Target: a degree of spin polarisation near the Fermi level of 81.06 %, within 2.00 %, among 8 crystals that contain nickel. Each candidate is calculated with PBEsol in Elk, one after the other. These calculations start from structures relaxed with another method, PBE. Each candidate's mean atomic mass is available in advance and appears in the table below.

```
candidate              mean atomic mass (u)
AlNi3 (Cu3Au type)                       51
MnNi (CsCl type)                         57
VNiSi (half-Heusler)                     46
MnInNi2 (Heusler)                        72
FeNi (CsCl type)                         57
MnNiBi2 (P-3m1)                         133
NiMoSi (half-Heusler)                    61
MnNi3 (Cu3Au type)                       58
```

Among crystals that contain nickel, a higher mean atomic mass mostly goes with a lower degree of spin polarisation near the Fermi level, according to earlier results. This guides the choice of candidates.

For NiMoSi, the first candidate, the result is 21.59 %.

The result is too low, so the next candidate has a lower mean atomic mass: VNiSi, with 46 u. It gives 81.46 %.

The result is close enough to the target, and the search stops at this crystal.